Using r2SCAN in GPAW 26.7.0, runs at several settings of pressure are made until the band gap of B2PN (P3m1) lies within 0.01 eV of 0.61 eV. Runs can be done only at 0, 1.5, 3 and 4.5 GPa.

The first run, at 1.5 GPa, gives 0.59 eV.

One run cannot tell which way raises the value, so the next is at 0 GPa. It gives 0.64 eV. Between the neighbouring settings 0 GPa and 1.5 GPa the result passes the target of 0.61 eV, yet both miss the tolerance. So the search ends without a match. 1.5 GPa comes closest with 0.59 eV, and a straight line between the two points gives about 0.9 GPa for the target.